We search 8 crystals that contain mercury for a mean nearest-neighbour distance of 3.0297 Å, within 0.0200 Å, running PBE+SOC in SIESTA 5.4.2 on a single candidate at each step.

For all candidates, the mean atomic mass is available beforehand, as listed below.

| candidate | mean atomic mass (u) |
|---|---|
| HgTe (rock salt) | 164.09 |
| K2HgO2 (I4/mmm) | 62.16 |
| CaHgAsI (Pmm2) | 110.62 |
| CsHgF3 (cubic perovskite) | 78.10 |
| HgSnTeSe (Pmm2) | 131.47 |
| Cs2CdHgH6 (Fm-3m) | 58.49 |
| Cs2CdHgF6 (Fm-3m) | 69.28 |
| Cs2CdHgCl6 (Fm-3m) | 79.15 |

Earlier results for crystals that contain mercury show that those with a higher mean atomic mass mostly have a larger mean nearest-neighbour distance. This guides the choice of the next candidate. The search begins with K2HgO2. Its mean nearest-neighbour distance comes out at 2.2707 Å. Too low, so we turn to HgTe, whose mean atomic mass of 164.09 u is higher. It gives 3.0241 Å. This meets the target of 3.0297 Å, and the search stops after two runs.